We search 8 crystals that contain gallium for an effective electron mass of 0.16 mₑ within 0.01 mₑ. The effective electron mass of each candidate is calculated separately with r2SCAN in VASP 6.6.1. The geometries used here come from an earlier relaxation with PBEsol.

For each candidate, the band gap has been calculated before. These values are summarised in the table that follows.

```
candidate    structure  band gap (eV)
Li3AlGa2O6        C2/m            5.3
GaHO2             Pnma            4.3
YGaN2           Pmc2_1            1.6
Al4GaBi3O12         R3            3.0
AlGaO3            R-3c            3.8
InGaZnO4           R3m            1.7
MgGaSe2I          P2/m            0.9
Al5GaN6           P3m1            4.0
```

The choice of candidates is guided by earlier results for crystals that contain gallium. In these, the effective electron mass is mostly larger when the band gap is larger. The search starts with AlGaO3, which gives 0.34 mₑ. The result is above the target. A smaller band gap is chosen next: InGaZnO4, with 1.7 eV, which gives 0.22 mₑ. The value lies above the target. The next choice is MgGaSe2I, with a smaller band gap of 0.9 eV. It gives 0.17 mₑ. The crystal therefore meets the target. No further candidates were examined.